### Looking among films that contain zirconium for a given density of states near the Fermi level

Among 11 films that contain zirconium, we look for one with a density of states near the Fermi level of 0.43 states/eV per atom, to within 0.02 states/eV per atom. Each candidate is calculated in turn with PBE, using Quantum ESPRESSO 7.5. Earlier calculations give the mean nearest-neighbour distance of each candidate, as listed below.

| candidate | crystal structure | film | mean nearest-neighbour distance (Å) |
|---|---|---|---|
| Zr2Si3Ge(100) | C2 | 9.0 Å | 2.62 |
| Zr3CN2(010) | Immm | 9.3 Å | 2.22 |
| ZrHfSi2(010) | P2_1/m | 5.7 Å | 2.55 |
| ZrS(110) | P4/nmm | 7.7 Å | 2.53 |
| ZrNiSi2(010) | Pmn2_1 | 5.7 Å | 2.43 |
| ZrN(110) | rock salt | 11.4 Å | 2.22 |
| ScZr3Si4(100) | Imm2 | 3.8 Å | 2.58 |
| ZrC(110) | rock salt | 8.3 Å | 2.27 |
| Zr2HfAl3Ni3(010) | Amm2 | 11.9 Å | 2.55 |
| ZrMnInAu(110) | P4mm | 7.4 Å | 2.83 |
| Zr2Hf3N5(100) | C2/m | 9.3 Å | 2.15 |

In earlier results for films that contain zirconium, the mean nearest-neighbour distance and the density of states near the Fermi level mostly rise together: a larger mean nearest-neighbour distance tends to come with a higher density of states near the Fermi level. This informs which candidate we take. We start with ScZr3Si4(100), which gives 0.99 states/eV per atom. That is too high, so we turn to a crystal with a smaller mean nearest-neighbour distance: Zr2Hf3N5(100), whose mean nearest-neighbour distance is 2.15 Å. It gives 0.31 states/eV per atom. Too low. The next candidate, ZrC(110), has a larger mean nearest-neighbour distance of 2.27 Å and gives 0.44 states/eV per atom. That matches the target of 0.43 states/eV per atom, so this crystal is the one sought.